### A crystal of specified minimum direct gap from crystals that contain fluorine

PBE calculations in Quantum ESPRESSO, one candidate at a time, seek a minimum direct gap of 4.061 eV (within 0.200 eV) among 10 crystals that contain fluorine. Earlier calculations give the following values of formation energy for the candidates:

| candidate | formation energy (eV/atom) |
|---|---|
| CsTlBrF2 (Imm2) | -1.885 |
| Cd3Br4F2 (I4/mmm) | -1.266 |
| Cs2InTlF6 (Fm-3m) | -2.539 |
| CuSbF4 (R-3m) | -1.659 |
| LiInF2 (P4/mmm) | -1.941 |
| MgPb2F6 (P-3m1) | -2.686 |
| Ca2PF (R-3m) | -2.019 |
| CaLiGaF6 (P-31c) | -3.166 |
| CdPbF4 (P4/mmm) | -2.263 |
| Ba3Mg2HgB3O9F3 (R3) | -2.703 |

For crystals that contain fluorine, earlier results link a higher formation energy mostly to a smaller minimum direct gap. The search uses this to choose candidates. First candidate: CuSbF4, giving 1.026 eV. To bring the value up, Cs2InTlF6 with a lower formation energy (-2.539 eV/atom) is calculated next: 4.622 eV. A straight line through the last two points calls for a formation energy of about -2.402 eV/atom. CdPbF4, whose formation energy is -2.263 eV/atom, comes nearest and gives 3.551 eV. Formation energy of the wanted crystal, as inferred from the results and the search rule: between -2.539 eV/atom and -2.263 eV/atom. No untried candidate lies in this range, so the search stops here. The closest value, 3.551 eV, belongs to CdPbF4.